**Finding the biaxial strain in the (001) plane at which TiMoS3 (P2_1/m) attains a chosen mean nearest-neighbour distance**

Using MACE-MPA-0 in MACE, I searched for the biaxial strain in the (001) plane at which the calculated mean nearest-neighbour distance of TiMoS3 (P2_1/m) equals 2.401 Å to within 0.001 Å. Calculations can be carried out only at the following settings: -2.25, -1.5, -0.75 and 0 %.

The initial calculation at 0 % resulted in 2.406 Å. It is known that stretching a crystal usually moves its atoms apart. As my value so far was too high, I moved to -1.5 %, where the calculation gave 2.396 Å. From a linear estimate through the last two points, the target should lie at roughly -0.75 %. I chose -0.75 % as the nearest available setting, which gave 2.401 Å. The result agrees with the target within the tolerance, and the search was complete after three runs.